Calculations with r2SCAN in GPAW 26.7.0 were run on one candidate at a time to find which of 10 films with (110) faces that contain oxygen had an electron affinity of 5.1 eV, within 0.1 eV. For each candidate, band gap was available from earlier calculations and is shown here.

```
candidate    crystal structure    film  band gap (eV)
CdO(110)           zinc blende   9.0 Å            0.7
HfSiO4(110)           I4_1/amd   9.3 Å            5.1
Nb2O5(110)                C2/m   3.7 Å            3.0
ZrHfO4(110)             I4_1/a   7.1 Å            4.1
TaAlO4(110)             I4_1md   9.2 Å            3.6
Zn3SO2(110)             Cmc2_1  15.3 Å            2.1
SiO2(110)               rutile  11.9 Å            4.9
HfSnO4(110)             I4_1md   7.2 Å            2.9
YAsO4(110)            I4_1/amd  10.0 Å            4.3
ZrO2(110)             I4_1/amd   7.1 Å            3.8
```

For films with (110) faces that contain oxygen, earlier results indicated that electron affinity mostly fell as band gap rose, with a larger band gap giving a smaller electron affinity. Candidates were chosen accordingly.

The search began with TaAlO4(110), whose electron affinity came out as 4.7 eV.

To bring the value up toward the target, Nb2O5(110) was taken next for its smaller band gap of 3.0 eV. The result was 4.1 eV.

Contrary to the rule of thumb, Nb2O5(110) moved the result away from the target. This showed that band gap alone did not decide the outcome, and the search went on. Being too low, the value called for a crystal with a smaller band gap. Zn3SO2(110), at 2.1 eV, was chosen and gave 4.5 eV.

The last two results, joined by a straight line, suggested a band gap of about 0.8 eV. The next run was therefore for CdO(110), at 0.7 eV, and gave 5.1 eV.

Its result lay close enough to the target of 5.1 eV, so this was the crystal that was looked for.